This search looks for the biaxial strain in the (001) plane that gives Sr2TiO4 (I4/mmm) a band gap of 2.250 eV, within 0.010 eV. Each run is a calculation with PBE in Quantum ESPRESSO. Before these calculations, the structures had already been relaxed with PBEsol. The calculations could be run only at -3, -2, -1 and 0 %.

The search begins at 0 %, which gives 2.053 eV. The first run sat at one end of the range of settings, and its result came out too low. That leaves settings on one side only. The next run, at −1 %, gives 2.116 eV. The last two runs define a straight line. It hits the target at roughly −3.1 %. At −3 %, the nearest setting, the value is 2.248 eV. That counts as a match for 2.250 eV. The search stops after three runs.